# Finding the biaxial strain in the (001) plane for a target density in W2MoO9 (Cmmm)

The task is to find the biaxial strain in the (001) plane that gives W2MoO9 (Cmmm) a density of 5.398 g/cm³. The result may differ from the target by 0.020 g/cm³. Each run uses PBEsol in VASP. The only settings that can be computed are -2, -1, 0, +1 and +2 %.

The first setting tried is +1 %. The calculation gives 5.494 g/cm³. At this point the value is too high. The relevant fact is that stretching a crystal usually lowers its density. This points to +2 % as the next setting. The run gives 5.393 g/cm³. This is within the tolerance of the target. The search stops here.